### Search over strain along [001] under uniaxial stress for a given band gap of MgZnO2 (P4mm)

At which strain along [001] under uniaxial stress does the band gap of MgZnO2 (P4mm) come to 2.460 eV, within 0.010 eV? Calculations with r2SCAN in VASP are used to answer this. Before the present calculations, each structure was relaxed with PBEsol. The available settings are limited to -1.5, -0.75, 0, +0.75 and +1.5 %.

At 0 %, the first calculation gives 2.572 eV. Since the result is too high and the direction of change is unknown from one point, a run at +0.75 % is added. It yields 2.516 eV.

A linear estimate based on the last two runs gives roughly +1.50 %. The next run uses +1.5 %, nearest to that, and yields 2.457 eV. This meets the target within the tolerance. The search ends after three runs.